This section determines the biaxial strain in the (11-20) plane for which AlGa2P3 (P3m1) has an in-plane stress of -0.753 GPa, with a tolerance of 0.100 GPa. The calculations were done with tblite at the GFN1-xTB level. Permitted settings for the runs: -1, -0.5, +0.5 and +1 %.

A first calculation at +0.5 % yields 0.700 GPa.

The last value is too high. Because more stretching needs more tensile stress, the search moves to -1 %. The result there is -1.425 GPa.

The linear estimate is -0.53 %. The next run is therefore at -0.5 %, and it gives -0.713 GPa.

The result is within the tolerance, so no further runs are needed. Total: three runs.